The surface energy of films with (001) faces that contain tin and the selection of a candidate

Which of 12 films with (001) faces that contain tin has a surface energy of 0.39 J/m², within 0.03 J/m², is settled here by calculating the candidates one after another with MACE-MPA-0 in MACE. The table below lists the mean nearest-neighbour distance of each candidate, taken from earlier calculations.

| candidate | crystal structure | film | mean nearest-neighbour distance (Å) |
|---|---|---|---|
| Sn(001) | Cmce | 6.5 Å | 3.0867 |
| PtSn4(001) | Ccce | 9.8 Å | 2.7208 |
| SrSnP(001) | P4/nmm | 8.9 Å | 2.6817 |
| AuSn4(001) | Ccce | 10.0 Å | 2.8174 |
| Ni3Sn4(001) | C2/m | 10.0 Å | 2.5813 |
| NiCu2Sn(001) | Cmcm | 8.7 Å | 2.5955 |
| Ni3Au2Sn2(001) | C2/m | 5.0 Å | 2.5757 |
| Ni3Cu2Sn2(001) | C2/m | 9.7 Å | 2.4459 |
| SnAs(001) | rock salt | 11.4 Å | 2.8015 |
| K2SnTe3(001) | Cmce | 8.8 Å | 3.0320 |
| CdSnO3(001) | Pnma | 8.2 Å | 2.1140 |
| SnSiO4(001) | P2_1 | 9.4 Å | 1.6991 |

As earlier results for films with (001) faces that contain tin show, those with a larger mean nearest-neighbour distance tend to have a lower surface energy, which serves as a guide in choosing candidates.

First, NiCu2Sn(001) is calculated, giving a surface energy of 0.96 J/m². The result is too high, so the next candidate should have a larger mean nearest-neighbour distance: Sn(001), at 3.0867 Å, which gives 0.28 J/m². A straight line through the last two results puts the target at a mean nearest-neighbour distance of about 3.0072 Å. Of the candidates left, K2SnTe3(001) comes nearest at 3.0320 Å, and it gives 0.13 J/m². With K2SnTe3(001), the result departs from the target rather than approaching it, so mean nearest-neighbour distance does not account for everything. The search proceeds. Next comes PtSn4(001), chosen for its smaller mean nearest-neighbour distance of 2.7208 Å because the last result was too low, and it yields 0.53 J/m². From a straight line through the last two points, a mean nearest-neighbour distance of about 2.8297 Å should meet the target. The nearest candidate left is AuSn4(001), at 2.8174 Å, giving 0.39 J/m². The tolerance is satisfied, which identifies this crystal as the one the search was looking for.